We look for a crystal with a mean nearest-neighbour distance of 1.71 Å, within 0.02 Å, among 8 crystals that contain nitrogen. Candidates are calculated one at a time with r2SCAN+SOC, using the unnamed code. The known mean atomic mass of all candidates is listed below.

| candidate | mean atomic mass (u) |
|---|---|
| W3MoN4 (P-6m2) | 87.94 |
| Zr4CN3 (Cmmm) | 52.37 |
| AlSb3PN3 (P3m1) | 58.16 |
| TiMo3N4 (P-3m1) | 48.97 |
| TaWCN (Pmm2) | 97.70 |
| TaNb4C2N3 (P-6m2) | 61.86 |
| Ti3TaAl2N2 (P3m1) | 50.82 |
| BN (wurtzite) | 12.41 |

The selection is guided by a trend seen in earlier results for crystals that contain nitrogen: a higher mean atomic mass mostly comes with a larger mean nearest-neighbour distance.

We start with TaNb4C2N3, which gives 2.22 Å. The result is above the target. We therefore move to a crystal with a lower mean atomic mass, namely BN (12.41 u), which gives 1.56 Å. That is too low. A candidate with a higher mean atomic mass is needed, so TiMo3N4 (48.97 u) comes next and gives 2.15 Å. Summary of the search: no match was found. The mean atomic mass of the wanted crystal is expected to lie between 12.41 u and 48.97 u, based on the values obtained so far and the selection rule. The untried candidates all fall outside this range. The closest computed value is 1.56 Å, for BN.